The question here is the pressure at which NdIO (P4/nmm) attains a mean nearest-neighbour distance of 2.669 Å, within 0.004 Å, and it is answered by calculations with PBE+D3(BJ) in VASP. Runs could be performed at 0, 2, 4 and 8 GPa and at no other settings.

The first run, at 0 GPa, gives 2.682 Å. Here the value was too high, and pressure usually brings the atoms closer together. The next setting chosen on that basis was 2 GPa, giving 2.660 Å. The search therefore ends without a match. Its closest result is 2.660 Å, obtained with 2 GPa. The target of 2.669 Å lies between the results for 0 GPa and 2 GPa, and a straight line through them would reach it at roughly 1.2 GPa.